The exercise asked which of 11 crystals that contain cadmium had an elastic constant C12 of 79.7 GPa, within 3.0 GPa. The elastic constant C12 was calculated with PBEsol in Quantum ESPRESSO, one candidate at a time. Earlier calculations had given the volume per atom for every candidate. These values are collected in the following table.

\begin{tabular}{lr}
\hline
candidate & volume per atom (Å³) \\
\hline
Cd2TeS (P3m1) & 29.371 \\
CaCd2P2 (P-3m1) & 21.690 \\
Cd3SnS4 (P4/mmm) & 20.599 \\
Zn2CdS3 (P3m1) & 20.947 \\
ZrCd3 (Cu3Au type) & 20.501 \\
AlInCdSe4 (I-4) & 26.367 \\
ZnCd2HgTe4 (P-4m2) & 32.759 \\
Zn3CdO4 (P-43m) & 12.763 \\
ZnCd2F6 (P-3m1) & 12.183 \\
LiCdCl3 (cubic perovskite) & 26.820 \\
Al2CdS4 (spinel) & 19.253 \\
\hline
\end{tabular}

The choice was guided by earlier results for crystals that contain cadmium: among them, a larger volume per atom mostly came with a lower elastic constant C12. A first run was made for Cd3SnS4, giving 65.4 GPa. Since the value was below the target, the search moved to a smaller volume per atom with ZrCd3, at 20.501 Å³, which gave 79.0 GPa. With the value inside the tolerance around the target of 79.7 GPa, this crystal was the answer, found after two runs.